Finding the biaxial strain in the (001) plane that gives BaMoO4 (I4_1/a) a chosen minimum direct gap

For BaMoO4 (I4_1/a), the minimum direct gap should reach 4.526 eV, within 0.007 eV. The biaxial strain in the (001) plane needed is found with rSCAN in VASP. Before these calculations, all structures had been relaxed with HSE06. Calculations are available only at -3, -1.5, 0, +1.5 and +3 %.

The first result, at 0 %, is 4.575 eV. Too high, but a single run gives no direction. A second run at -3 % gives 4.661 eV. A linear estimate from the last two runs puts the target near +1.7 %. The closest available setting is +1.5 %, which gives 4.547 eV. A straight line through the last two runs reaches the target at about +2.3 %. The nearest available setting, +3 %, gives 4.529 eV. The result is within the tolerance, and no further run is needed.